For MgZnO2 (R-3m), we searched for the strain along [1-100] under uniaxial stress that brings the volume per atom to 9.19 Å³, allowing a deviation of 0.01 Å³, using rigid-ion Morse as implemented in LAMMPS. Runs are available at -2, -1, 0, +1 and +2 % and at no other settings.

The first run, at 0 %, gives 9.29 Å³.

The value so far is too high. Since stretching a crystal usually gives it more volume, the next run moved to -1 %, which gave 9.24 Å³.

The linear estimate based on the last two runs is about -2.0 %. Running at -2 %, the nearest setting on offer, gives 9.19 Å³.

The result falls within the tolerance, so this setting is the one we keep.